Finding the biaxial strain in the (010) plane that gives HfTi3O8 (Cmmm) the wanted band gap

For HfTi3O8 (Cmmm) we search for the biaxial strain in the (010) plane that gives a band gap of 1.92 eV within 0.01 eV. Each run is a PBEsol calculation in VASP. Runs are possible only at -1.5, -0.75, 0, +0.75 and +1.5 %.

The first run, at 0 %, gives 1.96 eV.
That is too high, and a single run does not tell us which way to go, so we make a second run at -0.75 %. It gives 1.99 eV.
A linear estimate from the last two runs points to about +1.00 %. We run at the closest available setting, +0.75 %, and get 1.92 eV.
That is within the tolerance, so the search ends here.